## Finding the biaxial strain in the (001) plane that gives NaCuO (I4/mmm) a chosen mean nearest-neighbour distance

We want to find the biaxial strain in the (001) plane at which NaCuO (I4/mmm) has a mean nearest-neighbour distance of 2.02 Å, within 0.01 Å. To find it, we use calculations with RPBE, carried out in SIESTA 5.4.2. Calculations are available only at the following settings: -3.6, -2.4, -1.2 and 0 %.

We start at 0 % and obtain 2.07 Å. The value so far is too high. Since stretching a crystal usually moves its atoms apart, the next setting should lie on the side this indicates, so we try -2.4 %. It gives 2.04 Å. From a straight line through the two most recent results, the target lies at about -4.0 %. So the next run is at -3.6 %, the nearest available setting. It gives 2.02 Å. This lies close enough to the target, and we stop here.